## Biaxial strain in the (001) plane as a handle on the volume per atom of Sc2TaVO8 (I-4)

The goal is to find the biaxial strain in the (001) plane at which the volume per atom for Sc2TaVO8 (I-4) comes to 10.294 Å³, within 0.020 Å³. I ran PBEsol calculations in the unnamed code at several settings. We can only run at -3, -2, -1 and 0 %, which means the closest match among those is the best we can report.

I started at 0 % and got 10.540 Å³. As the value is too high and stretching a crystal usually gives it more volume, the search shifts to -1 %. That run gave 10.408 Å³.

The linear estimate from the last two runs is about -1.9 %. I used the nearest available setting, -2 %, and got 10.283 Å³. This one is inside the tolerance, which ends the search.

For reference, this table lists every run from above in the order they were done.

| strain (%) | volume per atom (Å³) |
|---|---|
| 0 | 10.540 |
| -1 | 10.408 |
| -2 | 10.283 |